Looking through crystals that contain calcium for a given band gap

Of 10 crystals that contain calcium, I want the one whose band gap is 0.8 eV, within 0.2 eV. Calculations with HSE03 in VASP are done for one candidate at a time. Structural relaxation was done beforehand with PBEsol. The following table gives the known mean atomic mass for every candidate.

```
candidate         structure  mean atomic mass (u)
Ca2VBO6                  R3                    24
SrCaSn2O6             Fm-3m                    46
CaTiO3                  R3m                    27
Ca3PbO                Pm-3m                    69
CaTi2PbO6            P4/mmm                    44
CaF2               fluorite                    26
Ca2ScTaO6            P4/mmm                    40
SrCaTi2O6              P4mm                    32
CaTiO3     cubic perovskite                    27
CaMg3O4               Pm-3m                    22
```

For crystals that contain calcium, earlier results suggest that a higher mean atomic mass mostly goes with a smaller band gap, and the choice of candidates follows this.

The first candidate is CaTiO3 (cubic perovskite), and its band gap comes out as 3.1 eV. The result is above the target. I turn to a crystal with a higher mean atomic mass, Ca2ScTaO6 (40 u), which gives 3.0 eV. Too high, so I pick SrCaSn2O6, whose mean atomic mass is higher at 46 u. Its result is 3.0 eV. Above target. The next choice is Ca3PbO, with a higher mean atomic mass of 69 u, giving 0.2 eV. Summary after four runs: the search found no crystal. With 0.8 eV as the target, the search rule and the results in hand place the wanted mean atomic mass between 46 u and 69 u, and no remaining candidate has a value there. The closest result was 0.2 eV, for Ca3PbO.